# Target in-plane stress for Sc3InN4 (Cmmm), varying the biaxial strain in the (001) plane

For Sc3InN4 (Cmmm), the biaxial strain in the (001) plane is varied until the in-plane stress is -8.34 GPa within 1.00 GPa. Each run is a PBEsol calculation in the unnamed code. We can run at -2.4, -1.2, +1.2 and +2.4 %, nothing in between.

At +1.2 % the result is 5.17 GPa. Next run: -1.2 %, chosen because the value is too high and more stretching needs more tensile stress. It gives -5.63 GPa. Moving further in the same direction, to -2.4 %, gives -11.72 GPa. No setting meets the target of -8.34 GPa. The results of -2.4 % and -1.2 %, neighbouring settings, lie on either side of it, but neither is within the tolerance. Closest is -1.2 %, with -5.63 GPa. A straight line between the two results reaches -8.34 GPa at about -1.7 %.